The question is which of 15 films with (110) faces that contain antimony has a surface energy of 0.4 J/m², within 0.1 J/m². The surface energy is calculated with r2SCAN in the unnamed plane-wave code, one candidate at a time. The mean nearest-neighbour distance of each candidate is known from earlier calculations. The values are listed below.

\begin{tabular}{lrrr}
\hline
candidate & crystal structure & film & mean nearest-neighbour distance (Å) \\
\hline
ScPdSb(110) & half-Heusler & 6.7 Å & 2.68 \\
Mg2SbN3(110) & Cmc2\_1 & 10.2 Å & 1.98 \\
GaSb(110) & zinc blende & 17.1 Å & 2.64 \\
Sr2MgSb2(110) & Cmc2\_1 & 9.2 Å & 2.96 \\
InAu3Sb2(110) & I4/mmm & 11.2 Å & 2.76 \\
YPtSb(110) & half-Heusler & 4.6 Å & 2.68 \\
NbRuSb(110) & half-Heusler & 8.7 Å & 2.54 \\
Hf2InPt2Sb(110) & I-42d & 6.7 Å & 2.70 \\
BeSnSb2(110) & I-42d & 10.7 Å & 2.53 \\
Hf2AlPt2Sb(110) & I-42d & 8.8 Å & 2.60 \\
Li2PtSb(110) & F-43m & 13.5 Å & 2.64 \\
Ti2GaPt2Sb(110) & I-42d & 4.3 Å & 2.51 \\
InSb(110) & zinc blende & 13.9 Å & 2.83 \\
MnRhSb(110) & half-Heusler & 8.5 Å & 2.57 \\
AuSbTe(110) & C2/c & 8.4 Å & 2.70 \\
\hline
\end{tabular}

Earlier results cover films with (110) faces that contain antimony. Within this group, the surface energy is mostly lower when the mean nearest-neighbour distance is larger. This trend guides the next choice. The first candidate is Mg2SbN3(110). Its surface energy comes out as 1.8 J/m². Too high. The next pick is Ti2GaPt2Sb(110), whose mean nearest-neighbour distance is larger, at 2.51 Å. It gives 1.7 J/m². Since the value is too high, InSb(110) follows. Its mean nearest-neighbour distance of 2.83 Å is larger. The calculation gives 0.4 J/m². This is the crystal looked for. The search concludes.